**NaLiTa2O6 (R32): minimum direct gap against strain along [1-100] under uniaxial stress**

The question is what strain along [1-100] under uniaxial stress brings the minimum direct gap of NaLiTa2O6 (R32) to 4.776 eV, give or take 0.010 eV. It is settled by HSE06@PBE calculations in GPAW 26.7.0. Crystal structures were relaxed with PBE before these calculations. The available settings are 0, +1.5, +3 and +4.5 %, and no others.

A first run is made at 0 %. It gives 4.833 eV. Since the first run sat at the edge of the available settings and its value was too high, the remaining settings all lie on one side. Of these, +3 % is tried next and gives 4.728 eV.

A straight line through the last two runs reaches the target at about +1.6 %. The nearest available setting, +1.5 %, gives 4.782 eV. This lies close enough to the target of 4.776 eV, and the search stops after three runs.